Task: find which of 15 films with (100) faces has an electron affinity of 4.8 eV, within 0.1 eV. The electron affinity is calculated for one candidate at a time, with PBE in Quantum ESPRESSO 7.5. Earlier calculations give the band gap of each candidate:

| candidate | crystal structure | film | band gap (eV) |
|---|---|---|---|
| TiO2(100) | rutile | 13.9 Å | 2.224 |
| YClO(100) | P4/nmm | 3.9 Å | 4.945 |
| In5As2P3(100) | I-4m2 | 6.4 Å | 0.564 |
| HfO2(100) | Pca2_1 | 5.3 Å | 4.181 |
| BaLaGaO4(100) | I4mm | 9.9 Å | 2.087 |
| GaIn2N3(100) | I-4m2 | 6.9 Å | 0.624 |
| YTeF(100) | P4/nmm | 12.2 Å | 0.910 |
| LiAg3Cl4(100) | C2/m | 12.8 Å | 1.766 |
| Cd2SnF6(100) | I4/mmm | 7.9 Å | 1.369 |
| Na2Ag2TeO(100) | Cmm2 | 12.2 Å | 1.194 |
| SiGeO4(100) | C2 | 4.2 Å | 4.119 |
| ZrHfO4(100) | Pmmn | 3.6 Å | 3.723 |
| InBiO3(100) | Pnma | 6.1 Å | 1.913 |
| AlIn2N3(100) | Cmc2_1 | 15.4 Å | 0.756 |
| Pb5SeS4(100) | Immm | 8.6 Å | 1.217 |

Earlier results for films with (100) faces show that a larger band gap mostly goes with a smaller electron affinity. This guides the choice.

The first run is on LiAg3Cl4(100). It gives 4.3 eV.

The result is below target. We move to a smaller band gap and pick YTeF(100) (0.910 eV). Result: 3.7 eV.

YTeF(100) breaks the rule of thumb. Its result is further from the target, so the band gap alone is not enough. The search continues. Since the result falls short of the target, the next candidate should have a smaller band gap. GaIn2N3(100), at 0.624 eV, is selected and yields 4.7 eV.

This crystal fits the target 4.8 eV. The search ends here, after three runs.